Target: an isotopically pure lattice thermal conductivity at 300 K of 1225 W/(m K) for BN (zinc blende), with a tolerance of 20 W/(m K). We vary the biaxial strain in the (110) plane and calculate each case with PET-OMat-S in UPET 0.3.1. Any run has to use one of 0, +1, +2 and +3 %. Settings in between are not available.

We start at 0 % and get 1536 W/(m K). The first run used an end of the available range and gave a value above the target. Only settings on one side remain, so +1 % is run next. It gives 1395 W/(m K). From the last two runs, a straight line gives about +2.2 %. Closest available is +2 %, which gives 1232 W/(m K). This is close enough to 1225 W/(m K), within the tolerance. The search ends after three runs.